Using SIESTA 5.4.2 with WC, several runs were made to find the pressure at which Mg2PtPb (P6_3/mmc) has a lattice parameter c of 8.3870 Å, allowing a difference of 0.0040 Å. No settings other than 0, 0.5, 1 and 2 GPa can be used in the calculations.

The value at 1 GPa, the first setting tried, is 8.4237 Å. Because pressure usually shortens the lattice parameters, and the value at this point is too high, it makes sense to move to 2 GPa. This run gave 8.3874 Å. The result is within the tolerance, so the search is complete after two runs.